# Tuning the share of Si replaced by Ge to reach a chosen lattice parameter c in SiO2 (P6_3/mmc)

The goal is a lattice parameter c of 8.96 Å for SiO2 (P6_3/mmc), within 0.03 Å. We look for the share of Si replaced by Ge that gives it. The runs use PBEsol in GPAW. The catch is that runs exist for 0, 25, 50, 75 and 100 % and for nothing in between.

Start with 0 %. The value comes out at 8.63 Å. At the extreme setting used first, the computed value is too low. The remaining settings lie on a single side, and 50 % is taken next. It gives 8.94 Å. This is close enough. The run at 50 % gives 8.94 Å. The search needed two runs.